The question here is at which share of Si replaced by Ge the lattice parameter a of Si (Ia-3) reaches 6.961 Å, within 0.020 Å. We'll answer it with Tersoff calculations in LAMMPS. Keep in mind that the choices are 0, 12.5, 50, 87.5 and 100 %. We can't do a run at any other setting.

At 50 %, the result is 6.794 Å. We're under the target. To see which way things go, we try 12.5 %, and that gives 6.681 Å.

That moved us away from the target. Next is 87.5 %, on the other side, giving 6.910 Å. The last step went the right way but not far enough, so we go further, to 100 %. That gives 6.950 Å. That's within the tolerance of the target, so we can stop here.

For reference, this is the full list of runs, kept in the order we ran them.

```
share replaced (%)  a (Å)
50                  6.794
12.5                6.681
87.5                6.910
100                 6.950
```